This report tracks a search among 13 crystals of space group P3m1 for a volume per atom of 28.2 Å³ within 0.7 Å³, using PBE in GPAW, one candidate per run. The candidates and their known mean atomic masses are listed below.

```
candidate      mean atomic mass (u)
Al3AsPN                       33.47
In6AsP5                       76.56
In3Ag2Au9Pd                  162.62
In2Cu2Au3SnBi                141.70
ScInBiN                       95.69
SiSn3                         96.05
Si3Ge5                        55.93
AuGe2SbTe5                   122.44
CoSnN2                        51.41
Si9GeC2                       29.12
TaVC                          81.30
ZnCdTeSe                      96.09
ZrHfWN3                       82.60
```

Earlier results show that for crystals of space group P3m1 the mean atomic mass and the volume per atom mostly rise together: a higher mean atomic mass, a larger volume per atom. The choice follows this rule.

1. The first candidate is Si9GeC2, with a volume per atom of 17.6 Å³.
2. The result is below the target, so the next candidate has a higher mean atomic mass. ScInBiN, at 95.69 u, gives 22.6 Å³.
3. Since the value is too low, we pick AuGe2SbTe5, whose mean atomic mass is higher at 122.44 u. The result is 27.9 Å³.

This crystal is therefore the one looked for. Search complete after three runs.